At which pressure does the mean nearest-neighbour distance of TaC (rock salt) come to 2.214 Å, within 0.001 Å? This is answered with calculations using PET-OMAD-S in UPET 0.3.1. The choice is limited to 0, 2.5, 5 and 7.5 GPa, because runs were possible only at these settings.

We start at 5 GPa, which gives 2.208 Å. Up to this point the value was too low. It is known that pressure usually brings the atoms closer together, so the search moved to 0 GPa and obtained 2.220 Å. A linear estimate based on the last two runs points to about 2.5 GPa. We therefore run at 2.5 GPa, the closest available setting, and obtain 2.214 Å. The result lies close enough to 2.214 Å to count as a match, and the search stopped here.